Runs with PBEsol in VASP are to find the pressure at which the lattice parameter c of CdGeAs4P2 (P-6m2) is 12.8767 Å, within 0.0200 Å. Only 0, 3, 6 and 12 GPa are available as settings.

First run at 0 GPa: 13.3324 Å. Pressure usually shortens the lattice parameters. With the value too high, this points to 3 GPa, which gives 13.1846 Å. The last two points, joined by a straight line, give about 9.2 GPa. Closest available is 12 GPa, giving 12.8794 Å. That meets the target of 12.8767 Å within tolerance after three runs. Search complete.